The aim is to identify, among 10 crystals that contain silver, a crystal whose maximum zone-centre phonon frequency without LO shift is 331.4 cm⁻¹ within 20.0 cm⁻¹. Candidates are calculated sequentially with PBEsol, using the unnamed plane-wave code.

For each candidate, the mean atomic mass is known in advance. The values are as follows.

| candidate | structure | mean atomic mass (u) |
|---|---|---|
| Al2CoAg | Heusler | 55 |
| In3CuAg | P3m1 | 103 |
| ZrAg5 | P4/mmm | 105 |
| ZnAg2SnSe3S | Cm | 84 |
| AlAgS2 | P6_3/mmc | 50 |
| Ag2O | Pn-3m | 77 |
| CoAgO2 | P6_3/mmc | 50 |
| Ba2Ag2SbP | P-6m2 | 107 |
| Cu2Ag3 | P4/nmm | 90 |
| AgPN2 | I-42d | 42 |

The selection relies on a trend seen in earlier results for crystals that contain silver: a higher mean atomic mass mostly accompanies a lower maximum zone-centre phonon frequency without LO shift.

The search begins with Cu2Ag3, which gives 235.7 cm⁻¹.

As the result lies below the target, ZnAg2SnSe3S is chosen next for its lower mean atomic mass of 84 u. It yields 303.4 cm⁻¹.

Joining the two latest results by a straight line gives a mean atomic mass of roughly 82 u for the target. Among those left, Ag2O, with 77 u, lies nearest. Its result is 562.3 cm⁻¹.

With a target of 331.4 cm⁻¹, the search yields no match after three runs. The results and the guiding rule indicate a mean atomic mass between 77 u and 84 u for the wanted crystal, but the untried candidates all lie outside this interval. The result nearest to it was that of ZnAg2SnSe3S, 303.4 cm⁻¹.